This section looks for the share of O replaced by N at which KTaO3 (cubic perovskite) has a distance to the site's neighbours of 1.9926 Å. A deviation of 0.0020 Å is allowed. The calculations use PBEsol in the unnamed plane-wave code. We were limited to runs at 0, 4.17, 8.33 and 16.67 %.

I started at 4.17 %. This gives 2.0139 Å.
This value is too high. One run does not show which way to go. So a second run is made at 16.67 %. It gives 2.0409 Å.
The result got worse after the last step. So I went the other way, to 0 %. There the result is 1.9927 Å.
The result matches 1.9926 Å within the tolerance. So the search stops after three runs.